At which pressure does the lattice parameter c of TaSbO5 (I4mm) come to 9.057 Å? The tolerance is 0.070 Å. Runs are done with PBE in Quantum ESPRESSO. The available settings are 0, 5, 10 and 20 GPa. No others can be run.

The first run is at 0 GPa. It gives 9.314 Å. Current value: too high. Since pressure usually shortens the lattice parameters, the search moves toward 10 GPa. The run at 10 GPa gives 8.701 Å. Drawing a straight line through the two latest runs points to about 4.2 GPa. So the next run is at 5 GPa, which gives 9.019 Å. This is close enough. The search is complete after three runs.